## Searching crystals that contain indium for a target band gap

I searched 11 crystals that contain indium for a band gap of 2.0 eV, allowing 0.1 eV either way, calculating one candidate at a time with PBEsol in Quantum ESPRESSO 7.5.

I already had the mean atomic mass of each candidate. The list follows.

| candidate | structure | mean atomic mass (u) |
|---|---|---|
| La6AlInN2 | Fm-3m | 100.33 |
| GaInCdO4 | R3m | 51.56 |
| GaInAsP | I2_12_12_1 | 72.61 |
| AlIn2AsP2 | Imm2 | 65.58 |
| Al2Ga3InN6 | R3 | 38.50 |
| InAg | Fd-3m | 111.34 |
| Al5InAg6O12 | P-31m | 45.37 |
| ScInN2 | P-3m1 | 46.95 |
| Al5InN6 | R3 | 27.81 |
| In4Sb2AsP | P-42m | 101.09 |
| Ga3InBi2N6 | P31m | 68.83 |

Earlier results show that, among crystals that contain indium, a higher mean atomic mass mostly goes with a smaller band gap. This guided which candidate I tried next. I started with La6AlInN2, whose band gap came out as 0.0 eV. To bring the value up, I turned to a crystal with a lower mean atomic mass. That was Al2Ga3InN6, at 38.50 u, which gave 2.0 eV. The value is close enough to 2.0 eV, so this crystal is the one I wanted, found after two runs.